### Finding a crystal with the required band gap among crystals that contain indium

We seek, among 10 crystals that contain indium, one with a band gap of 1.320 eV (tolerance 0.100 eV). Candidates are calculated one by one with r2SCAN in VASP. Before these calculations, the structures were relaxed with PBE. Each candidate's mean atomic mass is already available and is listed here.

```
candidate    structure  mean atomic mass (u)
AlGaIn2Sb4         R3m                101.67
In2PbO4             Cc                 71.55
Al2Ga3In3P8         C2                 53.46
InPt5P          P4/mmm                160.17
GaIn             I-4m2                 92.27
YInSeO            Pmm2                 74.67
InAgAu3Bi        P-6m2                170.43
Ga3InO6             R3                 42.00
Sc2AlInN4         Pmmm                 35.97
BeInP           P4/nmm                 51.60
```

In earlier results for crystals that contain indium, the mean atomic mass and band gap mostly move in opposite directions, a higher mean atomic mass going with a smaller band gap. This shapes the choice.

Starting with BeInP, the calculated band gap is 0.000 eV.

Too low, so Sc2AlInN4 is tried next, with its lower mean atomic mass of 35.97 u. Result: 1.278 eV.

This is the crystal we were looking for, so the search ends here.